We search 11 crystals that contain tin for a longitudinal speed of sound of 6.4 km/s, within 0.1 km/s, calculating one candidate at a time with SevenNet-l3i5 in SevenNet 0.13.0. For each candidate, the volume per atom from earlier calculations is given in the table.

\begin{tabular}{lr}
\hline
candidate & volume per atom (Å³) \\
\hline
Sr2RuSnO6 (P4/mmm) & 13.33 \\
Fe2Sn3Pb (Fmm2) & 20.14 \\
HfSi2SnO8 (I-4m2) & 11.00 \\
Ta6InSn (Pm-3) & 18.97 \\
Ta6HgSn (Pm-3) & 18.85 \\
ZnSnO3 (C2/m) & 14.29 \\
Hf3Si2Ge2SnO16 (C2) & 10.29 \\
Hf2Sn3O10 (R-3m) & 11.26 \\
Ag2Au6Sn (Imm2) & 18.77 \\
GeSnS2 (P4/mmm) & 22.70 \\
Si5Sn (Cmc2\_1) & 24.16 \\
\hline
\end{tabular}

Earlier results for crystals that contain tin show that those with a larger volume per atom mostly have a lower longitudinal speed of sound. This trend guides the choice of candidates.

The first candidate is Ta6InSn, with a longitudinal speed of sound of 4.0 km/s. The result falls short of the target. The next candidate therefore has a smaller volume per atom: HfSi2SnO8 (11.00 Å³), which gives 7.3 km/s. From a straight line through the two latest results, the target corresponds to a volume per atom of roughly 13.17 Å³. Among the remaining crystals, Sr2RuSnO6 (13.33 Å³) is closest. Its result is 6.3 km/s. With a result inside the tolerance, this is the crystal sought, found after three runs.